We ask what pressure brings the lattice parameter a of Ir (fcc) to 3.842 Å, allowing a deviation of 0.002 Å. The answer is sought through calculations with PBE in Quantum ESPRESSO 7.5. At our disposal are runs at the settings 0, 4, 8 and 12 GPa and at no others, and it is within this set that the answer has to be found.

The first run, at 0 GPa, gives 3.869 Å. It is known that pressure usually shortens the lattice parameters. With the current value too high, this fixes the side on which the search must continue, and the run with 8 GPa returned 3.841 Å. The value is within the tolerance, so the search stops at this point.